Searching crystals that contain silicon for a target band gap

Which of these 9 crystals that contain silicon comes to a band gap of 5.9 eV, within 0.2 eV? Each is calculated in turn with PBE0@PBE using GPAW 26.7.0. All structures were taken after a relaxation with PBE.

Each candidate's mean atomic mass is already available, as listed here.

```
candidate	structure	mean atomic mass (u)
SnSiO4	R-3m	35
SiGeO4	F-43m	27
SiO2	P6_322	20
MgSiN2	P3m1	20
Si2PbC3	Imm2	50
SiPbO3	cubic perovskite	57
SiGeSn2O8	Cmm2	39
SiO2	Pna2_1	20
ZrSiO4	R-3m	31
```

Within crystals that contain silicon, earlier results link a higher mean atomic mass to a smaller band gap in most cases. This points the search to the next candidate. For Si2PbC3, calculated first, the result is 2.2 eV. The last value is too low. A lower mean atomic mass points to SiGeO4, at 27 u, which gives 6.8 eV. The last two results, joined by a straight line, reach the target at a mean atomic mass of about 32 u. Next comes ZrSiO4, the closest left at 31 u, which gives 6.3 eV. A straight line through the last two results puts the target at a mean atomic mass of about 34 u. Of the remaining candidates, SnSiO4 comes nearest, with 35 u, and it gives 4.3 eV. No crystal meeting the condition was found in four runs. Taken together with the guiding rule, the results narrow the wanted mean atomic mass to the interval between 31 u and 35 u. The untried candidates all lie outside it, so the search ends. The closest value obtained was 6.3 eV, for ZrSiO4.